The question is which of 12 crystals that contain arsenic has a density of 5.434 g/cm³, within 0.080 g/cm³. I calculated the density one candidate at a time with SevenNet-l3i5+D3(BJ) in SevenNet.

The mean atomic mass is already known for every candidate, as listed below.

```json
[
  {"candidate": "TaBi2AsO8", "structure": "P2/c", "mean atomic mass (u)": 66.8},
  {"candidate": "MgSiAs2", "structure": "I-42d", "mean atomic mass (u)": 50.6},
  {"candidate": "Al4BiAs3", "structure": "P3m1", "mean atomic mass (u)": 67.7},
  {"candidate": "In2AsP", "structure": "P-4m2", "mean atomic mass (u)": 83.9},
  {"candidate": "LiAsO3", "structure": "R-3c", "mean atomic mass (u)": 26.0},
  {"candidate": "Ga2SbAs", "structure": "P-4m2", "mean atomic mass (u)": 84.0},
  {"candidate": "AlGaAsP", "structure": "Pmm2", "mean atomic mass (u)": 50.7},
  {"candidate": "AlAs", "structure": "zinc blende", "mean atomic mass (u)": 51.0},
  {"candidate": "GaIn5Sb3As3", "structure": "Cm", "mean atomic mass (u)": 102.8},
  {"candidate": "Na3AsSe3", "structure": "R3c", "mean atomic mass (u)": 54.4},
  {"candidate": "Al4As3P", "structure": "P3m1", "mean atomic mass (u)": 45.5},
  {"candidate": "AlGaSbAs", "structure": "R3m", "mean atomic mass (u)": 73.3}
]
```

I chose the next candidate using a trend from earlier results: for crystals that contain arsenic, a higher mean atomic mass mostly means a higher density. First I calculated Al4BiAs3 and got 4.524 g/cm³. To bring the value up, In2AsP is chosen for its higher mean atomic mass (83.9 u). Result: 5.150 g/cm³. The straight line through the last two points hits the target around a mean atomic mass of 91.2 u. Ga2SbAs is closest among the rest, with 84.0 u, and gives 5.459 g/cm³. This crystal is the one I was searching for.